Looking for the biaxial strain in the (0001) plane that gives ZrHfTi2W8 (P3m1) a strain normal to the plane of 1.096 % (within 0.200 %). Using PET-MAD-S 1.6 in UPET. The available settings are -2.4, -1.2, +1.2 and +2.4 %. Nothing in between can be run.

At +1.2 % the value is -0.931 %. Value too low at this point. A crystal that is stretched in a plane usually gets thinner across it, so we try -2.4 % next. The run gives 2.027 %. By a straight line through the last two points, the target lies at about -1.3 %. The run at -1.2 %, the closest setting available, gives 1.018 %. The result is within the tolerance. The search is finished after three runs.